**Finding a crystal with a chosen effective electron mass among crystals of two elements**

We have 10 crystals of two elements. We want one with an effective electron mass of 0.52 mₑ, give or take 0.01 mₑ. Each candidate is calculated in turn with PBE+D3 in GPAW. The minimum direct gap of every candidate is known from earlier calculations. Here they are.

```
candidate     structure  minimum direct gap (eV)
GaSe                R3m                    0.721
AlP            wurtzite                    2.404
Li2Te      antifluorite                    3.346
GaS            P6_3/mmc                    1.511
GaP            wurtzite                    1.327
Li2S       antifluorite                    4.443
BN          zinc blende                    8.832
AuI            P4_2/ncm                    1.606
Li2Se      antifluorite                    3.596
Li2O       antifluorite                    5.350
```

For crystals of two elements, minimum direct gap and effective electron mass tend to rise together. A larger minimum direct gap mostly means a larger effective electron mass. This trend steers the search. The search begins with Li2S, which gives 0.40 mₑ. The last result is too low. So the next candidate has a larger minimum direct gap: Li2O, at 5.350 eV. It gives 0.52 mₑ. The target was 0.52 mₑ. This crystal meets it, so the search stops here.